At what biaxial strain in the (001) plane does the mean nearest-neighbour distance of TaAl3 (I4/mmm) come to 2.7625 Å, within a tolerance of 0.0040 Å? This is settled by calculations at the PBEsol level in SIESTA 5.4.2. Calculations are, however, available only at -1, 0, +1 and +2 %, so the answer must be drawn from these settings alone.

The first run, at 0 %, gives 2.7082 Å.
It is known that stretching a crystal usually moves its atoms apart. As the result obtained so far is too low, the search moves accordingly to +1 %, where the value is 2.7353 Å.
Taking the last two results to lie on a straight line gives an estimate of about +2.0 %, and the run is made at the nearest available setting, +2 %. It gives 2.7624 Å.
With the target met to within the tolerance, nothing further is required.

A complete record of the runs, in the order made, is given in the table below.

\begin{tabular}{lr}
\hline
strain (\%) & mean nearest-neighbour distance (Å) \\
\hline
0 & 2.7082 \\
1 & 2.7353 \\
2 & 2.7624 \\
\hline
\end{tabular}